**Selection from sheets that contain boron by electron affinity**

To identify which of 8 sheets that contain boron reaches an electron affinity of 2.084 eV within 0.100 eV, the electron affinity is calculated candidate by candidate with LDA as implemented in CP2K.

As a starting point, the mean nearest-neighbour distance of each candidate, as determined in earlier calculations, is shown below.

| candidate | form | mean nearest-neighbour distance (Å) |
|---|---|---|
| AlBSb2 | single layer | 2.23 |
| B2SbN | single layer | 1.64 |
| B4PN3 | 2 layers | 1.50 |
| B4P3N | single layer | 1.63 |
| AlB3N4 | single layer | 1.49 |
| AlBN2 | single layer | 1.52 |
| AlBAs2 | single layer | 2.04 |
| B2PN | single layer | 1.55 |

Earlier results for sheets that contain boron show that those with a larger mean nearest-neighbour distance mostly have a larger electron affinity. This trend was used to guide the choice of candidates.

1. The search is begun with AlBN2, giving 1.541 eV.
2. To raise the result, a crystal with a larger mean nearest-neighbour distance is selected: B2SbN (1.64 Å). Its calculation yields 4.519 eV.
3. Linear estimation based on the previous two results points to a mean nearest-neighbour distance of about 1.54 Å. Accordingly, B2PN, with 1.55 Å, is calculated next, giving 3.514 eV.

After three runs, the search was concluded without a match. A mean nearest-neighbour distance between 1.52 Å and 1.55 Å is indicated for the sought crystal by the guiding rule and the data collected, but no untried candidate lies within that range. The nearest result was that of AlBN2, 1.541 eV.